## Tuning the lattice parameter a of Al2GaCu2 (P3m1) by changing the pressure

For Al2GaCu2 (P3m1), we looked for the pressure at which the lattice parameter a was 4.088 Å, give or take 0.004 Å. We ran MACE-MPA-0 in MACE at one setting after another. We could only run calculations at 0, 2, 4, 6 and 8 GPa, so we limited the search to these settings.

We began with a run at 0 GPa, which gave 4.153 Å.

At this point the value was too high. We knew that pressure usually shortens the lattice parameters, so we chose 4 GPa as the next setting, on the side that this pointed to. It gave 4.101 Å.

The last step went the right way but not far enough. We moved further, to 8 GPa, and got 4.059 Å.

The last two runs defined a straight line, which met the target at about 5.2 GPa. We chose 6 GPa as the nearest setting, and it gave 4.079 Å.

Neither 4 GPa nor 6 GPa gave a result within the tolerance, although the target of 4.088 Å fell between them, and no setting lay between these two. The best we could do was 6 GPa, at 4.079 Å. Drawing a straight line between the two results, we estimated that the target would be reached at about 5.2 GPa.